The thickness of a film with (100) faces is varied for WGeSn (C2/m). The aim is a surface energy of 1.128 J/m², with a tolerance of 0.002 J/m². UPET 0.3.1 computes each run with PET-OMAD-S. The search is limited to the settings 4.3, 8.6, 13 and 17.3 Å.

First run: at 4.3 Å, the value is 1.223 J/m². An extreme setting was tried first. The value there is too high. Only one direction is left open. Setting 8.6 Å is run next. It yields 1.145 J/m². The step helped, but not enough. We continue to 13 Å. This gives 1.133 J/m². Right direction, too small a step. The next run goes further, to 17.3 Å. It returns 1.128 J/m². This is close enough. The search is complete after four runs.